### Which of the crystals of space group I4mm has the target formation energy?

The aim is to find, among 12 crystals of space group I4mm, one whose formation energy is -1.549 eV/atom to within 0.070 eV/atom. Each candidate is calculated in turn with rVV10, using the unnamed code. From earlier calculations, the volume per atom is already known for every candidate:

```
candidate    volume per atom (Å³)
Zr4Ti4ZnAg3                19.316
Zr4Ti4CuAg3                19.089
Cd3PbO4                    17.343
CdNiSb3                    25.394
Al4BiSb3                   28.596
CdPdSb3                    25.474
HfPdPbO4                   14.330
In4BiSb3                   30.830
Mg5CdPb6O12                18.214
Ga4BiSb3                   27.360
CdPtSb3                    25.824
CdAuSb3                    27.534
```

In earlier results for crystals of space group I4mm, the ones whose volume per atom is larger mostly have a formation energy that is higher, so the volume per atom is a useful guide here.

We start with Zr4Ti4ZnAg3, which gives a formation energy of -0.070 eV/atom.

The value lies above the target, and HfPdPbO4, whose volume per atom of 14.330 Å³ is smaller, is tried next. The result is -1.689 eV/atom.

That is too low, so a crystal with a larger volume per atom is next: Cd3PbO4, whose volume per atom is 17.343 Å³. It gives -0.946 eV/atom.

No candidate left to try has a volume per atom between 14.330 Å³ and 17.343 Å³, which is where the results so far and the search rule place the wanted crystal. The search therefore ends without finding it. For reference, the closest value was -1.689 eV/atom, for HfPdPbO4.